A crystal with an effective electron mass of 0.256 mₑ, to within 0.020 mₑ, is to be found among 9 crystals of space group Cmcm. Each candidate is calculated in turn with r2SCAN+rVV10 in VASP.

Listed below, for each candidate, is the minimum direct gap as obtained in earlier calculations.

\begin{tabular}{lr}
\hline
candidate & minimum direct gap (eV) \\
\hline
ZnS & 2.655 \\
Pb3TeO6 & 1.393 \\
GaIn2N3 & 0.515 \\
MgS & 3.799 \\
PbS & 1.461 \\
Sn3SO6 & 2.770 \\
GaB2N3 & 3.051 \\
Ge3SO6 & 3.195 \\
InB2N3 & 1.066 \\
\hline
\end{tabular}

Among crystals of space group Cmcm, a larger minimum direct gap has mostly been found together with a larger effective electron mass in earlier results, and the selection was guided accordingly.

The first candidate is Ge3SO6, and its effective electron mass comes out as 0.765 mₑ.

Since the value is too high, a candidate with a smaller minimum direct gap is chosen. PbS (1.461 eV) gives 0.244 mₑ.

The target 0.256 mₑ is thereby met, so this crystal was taken as the one looked for.